We want the pressure that brings the shortest interatomic distance of Os (hcp) to 2.662 Å. A deviation of up to 0.003 Å is accepted. The runs use PBE, in the unnamed code. Runs are only possible at -2, -1, 0, 0.9, 2.1, 4.5, 9, 15, 22.5 and 30 GPa.

To begin, we take 0 GPa. This yields 2.692 Å. So far the value is too high. Since pressure usually brings the atoms closer together, the search moves to 0.9 GPa. The result is 2.690 Å. A linear estimate from the last two points puts the target near 13.50 GPa. We run at 15 GPa, the closest setting on offer, and get 2.663 Å. That lies within the tolerance. The search is complete after three runs.